## Which of the crystals that contain tantalum has the Fermi velocity I was after

Which of 12 crystals that contain tantalum has a Fermi velocity of 4.38 ×10⁵ m/s, within 0.30 ×10⁵ m/s? I worked through them one at a time with revTPSS calculations in VASP 6.6.1.

From earlier calculations I already had the volume per atom of each candidate:

| candidate | structure | volume per atom (Å³) |
|---|---|---|
| TaWC2 | Pmm2 | 10.83 |
| TaC | rock salt | 11.04 |
| TaN | rock salt | 10.64 |
| TaMoC2 | P-3m1 | 10.99 |
| TaAlSiC | R3m | 13.03 |
| HfTaC | P3m1 | 14.67 |
| TaGe2Sb | R3m | 20.16 |
| ZrTaC | P3m1 | 15.08 |
| TiTaSiC | R3m | 13.34 |
| TaAl2 | fluorite | 19.89 |
| ZrTaSiC | R3m | 14.82 |
| TiTaCN | R3m | 10.38 |

Earlier results for crystals that contain tantalum suggest that the Fermi velocity is mostly lower when the volume per atom is larger. That guided my choice. The first candidate is TaC, and its Fermi velocity comes out as 9.86 ×10⁵ m/s. With the value too high, the next candidate is TaAl2, with a larger volume per atom (19.89 Å³). It yields 3.77 ×10⁵ m/s. The value is too low, so ZrTaSiC is tried next for its smaller volume per atom of 14.82 Å³. It gives 4.35 ×10⁵ m/s. This is the one, and the search ends here.